Search among crystals of space group P4/nmm for a given density

Using PBEsol in the unnamed code, candidates from 9 crystals of space group P4/nmm are calculated in turn to find a density of 7.61 g/cm³, within 0.30 g/cm³.

For guidance, the known mean atomic mass of all candidates:

<table>
<tr><th>candidate</th><th>mean atomic mass (u)</th></tr>
<tr><td>TiMo</td><td>72</td></tr>
<tr><td>HfInN2</td><td>80</td></tr>
<tr><td>TaPt</td><td>188</td></tr>
<tr><td>FeMo</td><td>76</td></tr>
<tr><td>CaCdO2</td><td>46</td></tr>
<tr><td>TaPd</td><td>144</td></tr>
<tr><td>InMo</td><td>105</td></tr>
<tr><td>CeSnO4</td><td>54</td></tr>
<tr><td>TaNi</td><td>120</td></tr>
</table>

In crystals of space group P4/nmm, mean atomic mass is a useful guide, since earlier results mostly pair a higher mean atomic mass with a higher density. TaPt is calculated first and gives 19.00 g/cm³. That is too high, so the next candidate should have a lower mean atomic mass: CeSnO4, with 54 u, which gives 7.38 g/cm³. Close enough to 7.61 g/cm³, so this crystal is the one looked for.